## Target density of states near the Fermi level among crystals that contain iridium

r2SCAN+SOC calculations in the unnamed code, one candidate at a time, seek a density of states near the Fermi level of 0.79 states/eV per atom (within 0.03 states/eV per atom) among 13 crystals that contain iridium. The candidates, with their known mean atomic mass:

```
candidate         mean atomic mass (u)
VIrRuGe (P4mm)                   104.2
V2Ir3Ru3 (R-3m)                  122.7
LaIrGe (I4_1md)                  134.6
IrRuWMo (Pmmm)                   143.3
Ga2CuIr (P4/mmm)                  98.8
RhIrWMo (Pmmm)                   143.7
Ta6RhIr (Pm-3)                   172.6
CeIr5 (P6/mmm)                   183.5
IrB2 (P6_3/mmc)                   71.3
LaIr5 (P6/mmm)                   183.3
Al5Ir (Pmmm)                      54.5
In2CuIr (P4/mmm)                 121.4
NiIrSi2 (Pmc2_1)                  76.8
```

For crystals that contain iridium, earlier results link a higher mean atomic mass mostly to a higher density of states near the Fermi level. The search uses this to choose candidates. The search starts with CeIr5, whose density of states near the Fermi level comes out as 1.23 states/eV per atom. Too high. Next is V2Ir3Ru3, whose mean atomic mass is lower at 122.7 u, giving 0.76 states/eV per atom. This crystal meets the target 0.79 states/eV per atom within the tolerance and ends the search after two runs.